**Finding the biaxial strain in the (100) plane at which RbN2 (I4/mmm) reaches a target maximum zone-centre phonon frequency without LO shift**

At which biaxial strain in the (100) plane does the maximum zone-centre phonon frequency without LO shift of RbN2 (I4/mmm) reach 1999 cm⁻¹, within 1 cm⁻¹? This question is answered by calculations with r2SCAN in VASP 6.6.1. Only the settings -1.5, -0.75, 0, +0.75 and +1.5 % can be used in the calculations.

At 0 %, the calculation yields 2003 cm⁻¹. This is too high. Since a single run does not show in which direction to proceed, a second run is made at +0.75 %. It gives 1999 cm⁻¹. The result falls within the tolerance, and the search stops after two runs.